Finding a crystal with the required density among crystals that contain sodium

The density is to be 2.62 g/cm³, within 0.20 g/cm³, for one of 11 crystals that contain sodium. Candidates are calculated singly with PBE, using SIESTA.

Each candidate's mean atomic mass is already available and is listed here.

```
candidate,structure,mean atomic mass (u)
Na2O,P6_3/mmc,20.66
Na2ScCuF6,Fm-3m,26.85
KNaH2,P4/mmm,16.03
NaZn4Bi2,R-3m,100.35
Na4RhO4,I4/m,28.76
NaScInHg,P4/nmm,95.84
NaNbO3,R3c,32.78
NaLiSn4O6,P-3m1,50.06
NaLi3H4,Pm-3m,5.98
Na3In,I4/mmm,45.95
Na5Br4Cl,I4/mmm,47.00
```

Among crystals that contain sodium, a higher mean atomic mass has mostly gone with a higher density in earlier results, and we use this to choose.

First, Na5Br4Cl: 2.91 g/cm³. The result is too high, so a crystal with a lower mean atomic mass comes next: Na3In, with a mean atomic mass of 45.95 u. It gives 2.52 g/cm³. That matches the target within the tolerance, and the search is complete after two runs.